Search over pressure for a chosen volume per atom of AlP (zinc blende)

This search looks for the pressure that brings the volume per atom of AlP (zinc blende) to 19.3 Å³, to within 0.1 Å³, using PBEsol calculations in VASP. Runs are available only at the following settings: 0, 1.5, 3 and 6 GPa.

The search starts at 3 GPa, where the result is 19.8 Å³.

The result is too high, and because pressure lowers the volume per atom, the search moves to 6 GPa. This run gives 19.3 Å³. With this result inside the tolerance, the workflow finishes after two runs.